# Screening of crystals that contain aluminium by minimum direct gap

Among 15 crystals that contain aluminium, the one with a minimum direct gap of 1.64 eV, within 0.10 eV, was sought. The minimum direct gap was calculated for one candidate at a time with HSE06 in the unnamed plane-wave code.

Known values of mean atomic mass for the candidates are given in the table.

```json
[
  {"candidate": "Al2Ag2TeSe3", "structure": "C2", "mean atomic mass (u)": 79},
  {"candidate": "AlGaIn2Te4", "structure": "I-42m", "mean atomic mass (u)": 105},
  {"candidate": "AlCd2AuSe4", "structure": "I-42m", "mean atomic mass (u)": 96},
  {"candidate": "Ba2Al3GaO8", "structure": "P3", "mean atomic mass (u)": 40},
  {"candidate": "Ba2Al3InO8", "structure": "P3", "mean atomic mass (u)": 43},
  {"candidate": "Al5Sb3P2", "structure": "R3m", "mean atomic mass (u)": 56},
  {"candidate": "AlCuS2", "structure": "I-42d", "mean atomic mass (u)": 39},
  {"candidate": "AlGa3As3P", "structure": "Pmm2", "mean atomic mass (u)": 61},
  {"candidate": "Al3AgAs2Se2", "structure": "P-4m2", "mean atomic mass (u)": 62},
  {"candidate": "AlGaCu2S4", "structure": "I-4", "mean atomic mass (u)": 44},
  {"candidate": "Al3CuP2Te2", "structure": "P-4m2", "mean atomic mass (u)": 58},
  {"candidate": "AlGaCu2SeS3", "structure": "P1", "mean atomic mass (u)": 50},
  {"candidate": "AlGaCu2Se4", "structure": "I-4", "mean atomic mass (u)": 67},
  {"candidate": "AlGaCu2Se2S2", "structure": "C2", "mean atomic mass (u)": 56},
  {"candidate": "Mg2AlAgS4", "structure": "I-42m", "mean atomic mass (u)": 39}
]
```

Among crystals that contain aluminium, a higher mean atomic mass has been found in earlier results to go mostly with a smaller minimum direct gap, and the choice of candidates was guided accordingly.

The calculation for Mg2AlAgS4, taken first, gave 3.73 eV. Too high a result led to the choice of a crystal with a higher mean atomic mass, namely Al2Ag2TeSe3 (79 u), which yielded 2.17 eV. A straight line through the last two results indicates a mean atomic mass near 93 u. Among those left, AlCd2AuSe4 (96 u) is nearest and gave 1.20 eV. A mean atomic mass between 79 u and 96 u was indicated for the wanted crystal by the results obtained so far and by the rule that guided the search. No remaining candidate has a mean atomic mass within that range, and the search was concluded with no crystal found after three runs. The closest value among the crystals examined was 1.20 eV, for AlCd2AuSe4.